Which of 14 crystals that contain germanium has a volume per atom of 21.45 Å³, within 0.60 Å³? Candidates are calculated one by one with optB88-vdW in VASP. Candidates with their known mean atomic mass:

```
candidate   structure  mean atomic mass (u)
Ni4Si3Ge           Pm                 48.96
SiGe2C          P-4m2                 46.34
PdPt3Si3Ge         Pm                106.07
GeS              Pnma                 52.34
Si2GeSn          P3m1                 61.88
CoGe2        fluorite                 68.06
Hf3GeO8         P-43m                 61.34
GeCO4             I-4                 24.77
SrCuAgGe2       I-4m2                 80.86
SiGe3            P3m1                 61.49
GeSnSe4          P2/m                 84.54
Si3Ge           P-6m2                 39.22
GeC5             P3m1                 22.11
GeSb2Te4          R3m                118.08
```

Earlier results for crystals that contain germanium show that a higher mean atomic mass mostly goes with a larger volume per atom. This guides the choice.

A first run on Si2GeSn returns a volume per atom of 25.15 Å³.

To bring the value down, the next candidate has a lower mean atomic mass: SiGe2C (46.34 u). It returns 17.13 Å³.

Linear estimate from the last two results: a mean atomic mass near 54.71 u. Of the remaining candidates, GeS, at 52.34 u, comes nearest. Result: 21.71 Å³.

Done in three runs: this crystal is the one that was looked for.